Finding a target band gap among crystals of four elements

GLLB-SC calculations in GPAW are used to find, among 10 crystals of four elements, one with a band gap of 3.850 eV. A result within 0.100 eV counts as a match. Candidates are calculated one by one. The crystal structures had been relaxed with PBEsol before these calculations. The mean atomic mass of each candidate is already known and listed below.

```
candidate    structure  mean atomic mass (u)
YScGa2O6        P2_1/c                    37
YSc2In2N5         Immm                    48
ScAl2GaO6           R3                    26
Mg3Pb3Se2S4         Cm                    82
AlInCu2Se4         I-4                    73
ZnCdSiTe4         Aem2                   102
LiAgP2S6            C2                    37
AlInAsP           Pmm2                    62
SrY2TiO6           R32                    41
ZnCdSiTe4         Ama2                   102
```

For crystals of four elements, the band gap mostly falls as the mean atomic mass rises. Earlier results show this. The choice of the next candidate follows it. The search starts with Mg3Pb3Se2S4. The result is 1.800 eV. The result is below the target. The next candidate should have a lower mean atomic mass. AlInAsP, at 62 u, gives 2.078 eV. Below the target. The search turns to YScGa2O6, whose mean atomic mass is 37 u, a lower value. Its result is 4.614 eV. Linear estimate from the last two results: mean atomic mass of about 45 u. Nearest remaining candidate: YSc2In2N5, at 48 u. Result: 2.844 eV. A straight line through the last two results puts the target at a mean atomic mass of about 42 u. Of the candidates left, SrY2TiO6 comes nearest, with 41 u. It gives 4.424 eV. Search closed without a match after five runs. The results so far and the search rule put the wanted mean atomic mass between 41 u and 48 u. No untried candidate has a mean atomic mass in that interval. The closest result was that of SrY2TiO6, at 4.424 eV.